The task here is to find the thickness of a film with (11-20) faces at which BaSi2 (CdI2 type) has a work function of 3.063 eV, allowing 0.009 eV either way. The calculations use PBE in VASP 6.6.1. The settings at which I am able to carry out runs are 4.1, 6.1, 8.2 and 10.2 Å.

A run at 10.2 Å comes first, and it yields 3.033 eV. My first run used a setting at the end of the range, and its value came out too low. Only settings on one side remain, so I try 8.2 Å next, which gives 3.068 eV. That meets the tolerance, and the search is complete.